This part of the report searches 9 crystals that contain boron for one with a mean nearest-neighbour distance of 2.1333 Å, within 0.0200 Å, and the mean nearest-neighbour distance of each candidate is calculated in turn with PET-OMat-S in UPET. The following table gives the mean atomic mass of each candidate, which was known before the search.

```
candidate    structure  mean atomic mass (u)
FeCo2NiB4           Pm                 34.46
MnFe3B2           Fmm2                 40.68
AlInB6Sb4P4         Cm                 51.10
InB3N4           P-43m                 25.41
Cu2B2SeS3           C2                 40.48
Nb2B         CdI2 type                 65.54
CrAlB3              Cm                 22.28
B2SbN              R3m                 39.35
B5As3N2           Imm2                 30.68
```

For crystals that contain boron, earlier results indicate that a higher mean atomic mass usually goes together with a larger mean nearest-neighbour distance. This helped in deciding which candidate to try.

Starting with Cu2B2SeS3, the mean nearest-neighbour distance comes out as 2.0466 Å. The value is below the target, so the search moves to a candidate with a higher mean atomic mass. This is MnFe3B2, whose mean atomic mass is 40.68 u, and it gives 2.1433 Å. Since this result lies within the tolerance, this crystal is the one being looked for, and the search was complete after two runs.